Finding the biaxial strain in the (0001) plane that gives Ga3InSe3S (P3m1) the wanted effective hole mass

The question is simple to state: what biaxial strain in the (0001) plane gives Ga3InSe3S (P3m1) an effective hole mass of 0.31 mₑ, to within 0.01 mₑ? Calculations with PBE+D3(BJ) in VASP 6.6.1 provide the answer. For this question, I am limited to -2, -1, 0, +1 and +2 %.

At 0 % the calculation gives 0.24 mₑ.

The value is too low. With only one run I cannot tell in which direction to move, so I try -2 % next and obtain 0.31 mₑ. That is close enough to the target of 0.31 mₑ, and I stop after two runs.